We determine the biaxial strain in the (001) plane at which the mean nearest-neighbour distance of SrAuSi3 (I4mm) reaches 2.6518 Å within 0.0005 Å, using PET-OMAD-S calculations in UPET. Calculations are available only at the following settings: 0, +0.75, +1.5 and +2.25 %.

An initial run at 0 % gives 2.6469 Å.
It is known that stretching a crystal usually moves its atoms apart. As the value so far is too low, the search moves to +1.5 %, which gives 2.6520 Å.
This lies within the tolerance, and the search ends.
Interpolation between runs gives exactly 2.6518 Å at about +1.441 %.